For BiClO (P4/nmm), we look for the strain along [110] under uniaxial stress that gives a volume per atom of 18.764 Å³ within 0.009 Å³. Each run is a calculation with MACE-MPA-0+D3(BJ) in MACE. Only the settings 0, +1.5, +3 and +4.5 % can be used in the calculations.

We begin at 0 % and obtain 18.578 Å³.

It is known that stretching a crystal usually gives it more volume. With the present value too low, the search therefore continues with +3 %, and the result is 18.687 Å³.

From the last two runs, a linear estimate gives about +5.1 %. The next run is made at +4.5 %, the setting closest to it, with the result 18.758 Å³.

With this value the target of 18.764 Å³ is met within the tolerance, and the search is finished.

All of the runs discussed so far are collected in the following table, in the order of execution.

| strain (%) | volume per atom (Å³) |
|---|---|
| 0 | 18.578 |
| 3 | 18.687 |
| 4.5 | 18.758 |